## Selection among crystals of space group P2/m by formation energy

The task is to find which of 10 crystals of space group P2/m has a formation energy of -0.86 eV/atom, within 0.04 eV/atom. The formation energy is calculated for one candidate at a time with LDA in the unnamed code. The following table lists the mean atomic mass, already known, for each candidate.

```
candidate   mean atomic mass (u)
TaSnS4                      71.3
AgW3                       164.8
Fe3CoNi8                    58.0
FeRuS4                      47.5
LiAg2                       74.2
GePb3                      173.6
V3IrO8                      39.4
FeRuTe4                    111.2
CoPt2RuSi8                  64.6
NiCu2Au                     95.7
```

Earlier results for crystals of space group P2/m show that those with a higher mean atomic mass mostly have a higher formation energy. This guides the choice of candidates.

The first candidate is GePb3, with a calculated formation energy of 0.11 eV/atom.

With the value too high, the next choice is FeRuTe4, whose mean atomic mass of 111.2 u is lower. The calculation gives -0.32 eV/atom.

Since the value exceeds the target, the search moves to a lower mean atomic mass and takes LiAg2 (74.2 u). Its result is -0.16 eV/atom.

Against the rule of thumb, LiAg2 lies further from the target than the previous candidate. The mean atomic mass is therefore not the only factor, and the search goes on. Since the value exceeds the target, the search moves to a lower mean atomic mass and takes FeRuS4 (47.5 u). Its result is -0.84 eV/atom.

The result agrees with the target of -0.86 eV/atom within the tolerance, and this crystal is therefore the one that was sought.